**Search over strain along [0001] under uniaxial stress for a chosen maximum zone-centre phonon frequency without LO shift of Y2ScAlO6 (R-3)**

The question is at which strain along [0001] under uniaxial stress the maximum zone-centre phonon frequency without LO shift of Y2ScAlO6 (R-3) reaches 694.33 cm⁻¹, within 0.90 cm⁻¹. This is answered by calculations with SevenNet-l3i5 in SevenNet. Only a fixed set of settings can be used for the runs, namely -1.6, -0.8, 0, +0.8 and +1.6 %.

Starting at 0 %, the result is 687.66 cm⁻¹.

The value is below the target. Since a single run does not show which way to go, a second one was made at -0.8 %, giving 692.27 cm⁻¹.

Moving in the same direction, a run at -1.6 % was made, since the last step did not go far enough. It yields 696.86 cm⁻¹.

Neither -1.6 % nor -0.8 % gives a result within tolerance, although the target of 694.33 cm⁻¹ lies between them and no setting exists in between. The nearer of the two is -0.8 %, at 692.27 cm⁻¹. Interpolating linearly, the target would be reached at about -1.16 %.